For TaNbO5 (Pmn2_1), the biaxial strain in the (001) plane is varied until the calculated band gap equals 1.869 eV within 0.020 eV. All runs use PBEsol in Quantum ESPRESSO. Calculations are available only at the settings -3, -1.5, 0, +1.5 and +3 %.

The search begins at 0 %, where the result is 2.084 eV. A second point is needed, as the value is too high but one run cannot show which way to go. At +1.5 %, the result is 2.193 eV.

A straight line through the last two runs reaches the target at about -3.0 %. The nearest available setting is -3 %, which gives 1.876 eV. This is close enough to the target of 1.869 eV, and the search stops.

The following table summarizes every run in the order in which it was performed.

| strain (%) | band gap (eV) |
|---|---|
| 0 | 2.084 |
| 1.5 | 2.193 |
| -3 | 1.876 |